## SnO2 (rutile): finding the thickness of a film with (100) faces that gives a chosen band gap

This section determines the thickness of a film with (100) faces at which SnO2 (rutile) attains a band gap of 1.901 eV, with a tolerance of 0.020 eV. All runs use r2SCAN in VASP 6.6.1. The calculations start from structures relaxed with another method, PBE. The settings open to calculation are 4.8, 7.2, 9.7 and 12.1 Å.

A first calculation at 7.2 Å gives 1.992 eV. The value exceeds the target. To learn the direction, we try 4.8 Å, which gives 2.216 eV. The value moved away from the target. We therefore turn to 9.7 Å, on the other side, which yields 1.983 eV. The value moved toward the target without reaching it. We therefore go on to 12.1 Å, which yields 1.887 eV. This value is close enough to the target of 1.901 eV. No further run is needed.